Using PBE in Quantum ESPRESSO 7.5, we calculate the minimum direct gap of 16 crystals of space group P-43m one by one until one reaches 1.7 eV within 0.1 eV. For each candidate, the volume per atom from earlier calculations is listed below.

| candidate | volume per atom (Å³) |
|---|---|
| KLi7O4 | 10.226 |
| ZnCd3Te4 | 34.577 |
| GaIn3P4 | 24.987 |
| Al4SbAs3 | 25.116 |
| B4SbP3 | 13.219 |
| TaCu3Se4 | 23.351 |
| Al3InSb4 | 31.546 |
| Si3Ge4Sn | 23.764 |
| Al3BN4 | 9.386 |
| ScAl3N4 | 11.605 |
| AlGa3P4 | 20.910 |
| Be4Se3S | 16.600 |
| ScIn3N4 | 15.716 |
| B4PN3 | 7.392 |
| Sc3InN4 | 14.899 |
| InB3N4 | 8.143 |

Earlier results show that for crystals of space group P-43m the volume per atom and the minimum direct gap mostly move in opposite directions: a larger volume per atom, a smaller minimum direct gap. The choice follows this rule.

Starting with Al4SbAs3, we obtain a minimum direct gap of 0.7 eV. Too low. We move to a smaller volume per atom and take Be4Se3S (16.600 Å³), which gives 2.6 eV. A straight line through the last two results puts the target at a volume per atom of about 20.634 Å³. Of the remaining candidates, AlGa3P4 comes nearest (20.910 Å³) and gives 1.7 eV. This is the crystal that was looked for, and the search ends.